### A crystal with the wanted formation energy among crystals that contain phosphorus

I looked for a formation energy of −0.335 eV/atom, within 0.010 eV/atom, among 11 crystals that contain phosphorus. Each candidate was calculated in turn, using PBEsol in Quantum ESPRESSO. From earlier calculations, the candidates have the following volumes per atom.

```
candidate   structure  volume per atom (Å³)
Al2Ga3P4N         R3m                18.354
In7P6N           Imm2                23.662
In5Sb2As2P        R3m                30.057
InBSbP           P3m1                21.403
Au2P3            C2/m                18.543
PdPtP           P-62m                14.448
TiAlInP3         P3m1                22.310
AlPO4          P3_121                13.143
GaInSbP          Pmm2                26.778
In3AsP2            Cm                26.238
AlP          P6_3/mmc                19.415
```

Among crystals that contain phosphorus, a larger volume per atom mostly goes with a higher formation energy. That guides the choice here. In7P6N came first, with a result of −0.134 eV/atom. That is too high, so I picked a crystal with a smaller volume per atom: TiAlInP3, at 22.310 Å³. It gave −0.334 eV/atom. That matches −0.335 eV/atom within the tolerance. This is the one. It took two runs.